**Selecting one of the crystals that contain yttrium by its transverse speed of sound**

This section describes how I searched 11 crystals that contain yttrium for a transverse speed of sound of 1.99 km/s (within 0.10 km/s), computing the transverse speed of sound for each candidate in turn with LDA in VASP 6.6.1.

From earlier calculations, I have the following values of mean nearest-neighbour distance for the candidates.

```
candidate           mean nearest-neighbour distance (Å)
LuYO3 (P3m1)                                      2.206
YRh (CsCl type)                                   2.904
YScN2 (Pmmn)                                      2.268
YScGa2N4 (P2/m)                                   2.170
YSc2GaN4 (P4/mmm)                                 2.109
Y3MgTl2 (P-3m1)                                   3.115
La3Y (Cu3Au type)                                 3.557
Li2Y (cubic Laves)                                3.011
YSc2AlN4 (P2/m)                                   2.196
YScGaInN4 (P2/m)                                  2.256
YAlGa2N4 (P2/m)                                   2.073
```

In earlier results for crystals that contain yttrium, the ones whose mean nearest-neighbour distance is larger mostly have a transverse speed of sound that is lower. This trend, which I apply only within crystals that contain yttrium, guided the choice.

For the first candidate, YSc2AlN4, the calculation gives 5.45 km/s. Because this is too high, I picked Y3MgTl2 next, with a larger mean nearest-neighbour distance (3.115 Å). The calculation yields 2.00 km/s. That is within the tolerance of the target, and I stopped the search at this crystal.